Question: at what strain along [001] under uniaxial stress is the uniaxial stress of SrS (rock salt) equal to 0.5 GPa, within 0.1 GPa? Method: PBE calculations with SIESTA 5.4.2. Keep in mind that runs can be done at -1, -0.5, +0.5 and +1 % and nowhere in between.

Start with −0.5 %: the result is −0.5 GPa. Because more stretching needs more tensile stress, a value that is too low points to +0.5 %. That run gives 0.5 GPa. The result is within the tolerance, so no more runs are needed. The search took two runs.